Adjusting the lattice parameter a of CaIn2Si2 (P4mm) by varying the share of In replaced by Mg

Which share of In replaced by Mg brings the lattice parameter a of CaIn2Si2 (P4mm) to 4.30 Å, within 0.01 Å, was established by successive PBEsol calculations with GPAW. Calculations are available only at 0, 8.33, 12.5 and 25 %, so the search is confined to these settings.

The value obtained at 0 %, the starting point, is 4.35 Å. With the first run placed at one end of the range of settings and its result too high, the remaining candidates all lay on one side, and the following run, at 12.5 %, gave 4.30 Å. This is close enough to the target of 4.30 Å, and the search ended after two runs.